Search over share of In replaced by Al for a target band gap in GaIn2As3 (Cc)

At which share of In replaced by Al does the band gap of GaIn2As3 (Cc) come to 2.02 eV, within 0.04 eV? Calculations with LAK in VASP 6.6.1 are used to answer this. Structures used here come from an earlier relaxation with PBEsol. The available settings were limited to 0, 25, 50, 75 and 100 %.

The first run, at 0 %, gives 0.80 eV.

With the first setting already at the limit of the range and its result too low, every remaining candidate lies on one side. Next in line is 25 %, with a result of 1.16 eV.

Linear estimation from the last two runs gives about 85 %. At 75 %, the closest setting available, the result is 2.02 eV.

With this value inside the tolerance, the search stops after three runs.

The table that follows gives every run in the sequence in which it was carried out.

| share replaced (%) | band gap (eV) |
|---|---|
| 0 | 0.80 |
| 25 | 1.16 |
| 75 | 2.02 |